For 9 crystals of four elements I look for a band gap of 2.7 eV, allowing 0.2 eV. The band gap is calculated in SIESTA with RPBE, one candidate after another. Known beforehand is the mean atomic mass of each candidate. It is listed here.

```
candidate,structure,mean atomic mass (u)
LaSc2AlO6,R3,35.18
Sc2AlGaO6,R3,28.26
LiCo2CuO4,C2/m,31.54
NiPd4PtSi3,Pm,84.86
BaSrTi2O6,P4/mmm,41.67
Zn2CdHgSe4,P3m1,94.96
LaAlInAu3,P2/m,145.27
Zn2Hg2SeS3,Pm,88.39
In3SbAsP,P3m1,95.35
```

For crystals of four elements, earlier results show that a smaller band gap mostly comes with a higher mean atomic mass. This guides my choice among the candidates.

1. LaSc2AlO6 comes first and gives 4.2 eV.
2. The value exceeds the target. Next comes NiPd4PtSi3, with a higher mean atomic mass of 84.86 u, and it gives 0.0 eV.
3. A straight line through the last two results puts the target at a mean atomic mass of about 52.92 u. Of the candidates left, BaSrTi2O6 comes nearest with 41.67 u, and it gives 1.7 eV.

After three runs, I have not found a suitable crystal. The results and the search rule place the mean atomic mass of the wanted crystal between 35.18 u and 41.67 u, and no candidate left untried lies in that interval. The nearest value I obtained was 1.7 eV, for BaSrTi2O6.